### Minimum optical phonon frequency among crystals with the Heusler structure that contain arsenic

We search 8 crystals with the Heusler structure that contain arsenic for a minimum optical phonon frequency of 157 cm⁻¹, within 4 cm⁻¹. The calculations use PBEsol in VASP 6.6.1. One candidate is done at a time. We start from known values. Earlier calculations give the following mean nearest-neighbour distance for the candidates:

| candidate | mean nearest-neighbour distance (Å) |
|---|---|
| ZnCo2As | 2.472 |
| CsNa2As | 3.319 |
| Ca2AuAs | 3.096 |
| NaLi2As | 2.764 |
| Mg2AuAs | 2.875 |
| KNa2As | 3.173 |
| Ba2AuAs | 3.393 |
| Sr2AuAs | 3.255 |

Earlier results for crystals with the Heusler structure that contain arsenic show a trend. Those with a larger mean nearest-neighbour distance mostly have a lower minimum optical phonon frequency. This guides the choice.

1. For CsNa2As, the first candidate, the calculation gives 62 cm⁻¹.
2. The last result is too low. So a crystal with a smaller mean nearest-neighbour distance is next: NaLi2As, with 2.764 Å. It gives 154 cm⁻¹.

The result is within the tolerance. The search ends with this crystal.